**Finding a crystal with a chosen band gap among crystals that contain bismuth**

I searched 9 crystals that contain bismuth for a band gap of 0.7 eV, allowing 0.1 eV either way, calculating one candidate at a time with HSE06@PBE in GPAW 26.7.0. The geometries were relaxed with rev-vdW-DF2 in a separate step before I ran these calculations. The mean atomic mass of each candidate was already known. I list it below.

```
candidate    structure  mean atomic mass (u)
GeSnBi4S8         C2/m                  91.7
Ge2BiSbTe5        P3m1                 123.8
Ge2BiAsTe5        P3m1                 118.6
Sr2TaBiO6         Pmm2                  66.1
Ge2BiSbS5         P3m1                  70.7
GeBi2Sb2Te7      P-3m1                 135.6
CdBi2Sb2Te7       P3m1                 138.9
Ge2BiSbSe5        P3m1                  96.8
CdBi4Te7         P-3m1                 153.5
```

In my earlier results for crystals that contain bismuth, those with a higher mean atomic mass mostly have a smaller band gap. I used this to guide the choice, but only within crystals that contain bismuth.

1. The search began with Sr2TaBiO6, which gave a band gap of 2.7 eV.
2. That is too high, so I moved to a crystal with a higher mean atomic mass: CdBi4Te7, at 153.5 u. It gave 0.6 eV.

This crystal is the one I was looking for, so the search ends here.